Which of the point defects in crystals that contain tin meets the change in volume per atom target

The question is which of 9 point defects in crystals that contain tin reaches a change in volume per atom of 1.44 %, within 0.20 %. Candidates are calculated one after another using HSEsol in the unnamed plane-wave code. Distance to the site's neighbours of each candidate, from earlier calculations:

```
candidate      crystal structure                      defect  mean distance to neighbours (Å)
Sn                       diamond                    12.5% Fe                            2.653
ZnSnF6                       R-3  Ga-doped, cell of 32 atoms                            1.888
Cu2AuPd6Sn3                 Pmmm                      25% Ga                            2.798
Ag2HgSnTe2Se2               Fmm2  Bi-doped, cell of 32 atoms                            2.902
Ga4SnSb2Te                 I-42m  Se-doped, cell of 32 atoms                            2.590
In3Au4Sn3                   P3m1  Ag-doped, cell of 30 atoms                            2.831
AuSn                   NiAs type                    12.5% Si                            2.619
CoSn2                     I4/mcm  Fe-doped, cell of 24 atoms                            2.666
Ti5Sn3                  P6_3/mcm  Ge-doped, cell of 32 atoms                            2.793
```

Earlier results for point defects in crystals that contain tin show that those with a larger distance to the site's neighbours mostly have a larger change in volume per atom. This guides the choice. Starting with AuSn with 12.5% Si: -2.90 %. That is below the target, so the next candidate should have a larger distance to the site's neighbours: Bi-doped Ag2HgSnTe2Se2, whose distance to the site's neighbours is 2.902 Å. It gives 1.51 %. That matches the target of 1.44 % within the tolerance. Search done after two runs.